Among 11 crystals of space group F-43m, one with a mean nearest-neighbour distance of 1.863 Å is sought. The tolerance is 0.040 Å. Candidates are calculated one after the other with PET-OMat-S in UPET 0.3.1.

The mean atomic mass needs no calculation here. The known values are listed below.

```
candidate   mean atomic mass (u)
SrCaZrVO6                  36.59
GaMo4Te8                  113.41
Ni4GeS8                    43.38
ZnCr4CoO8                  32.88
KEuHfNbO6                  55.84
MnNiRhGe                   72.29
Li4CoF7                    18.31
TaReW2                    183.71
GdYAl4                     59.01
MnInNiPd                   83.72
CsKAgSbCl6                 61.43
```

Earlier results cover crystals of space group F-43m. In them, a larger mean nearest-neighbour distance usually accompanies a higher mean atomic mass. That trend guides which candidate comes next. The opening candidate is MnNiRhGe, with a result of 2.578 Å. Too high. The next pick is Li4CoF7, whose mean atomic mass is lower, at 18.31 u. The result is 1.853 Å. That is the crystal looked for. No further candidates are needed.